For ScInN2 (R-3m), find the biaxial strain in the (10-10) plane at which the density comes to 6.50 g/cm³ within 0.02 g/cm³. Each run is a calculation with PET-OMAD-S+D3(BJ) in UPET. At settings other than 0, +1, +2 and +3 %, no runs are possible.

Starting at 0 %, the result is 6.75 g/cm³. Here the value is too high. It is known that stretching a crystal usually lowers its density, so +1 % is chosen next. The run gives 6.65 g/cm³.

The last step went the right way but not far enough, so the next run is at +3 %, further on. It gives 6.47 g/cm³. Between +1 % and +3 % the result crosses the target, so the next run is at +2 %. It gives 6.56 g/cm³. Between the neighbouring settings +2 % and +3 % the result passes the target of 6.50 g/cm³, yet both miss the tolerance. So the search ends without a match. +3 % comes closest with 6.47 g/cm³, and a straight line between the two points gives about +2.7 % for the target.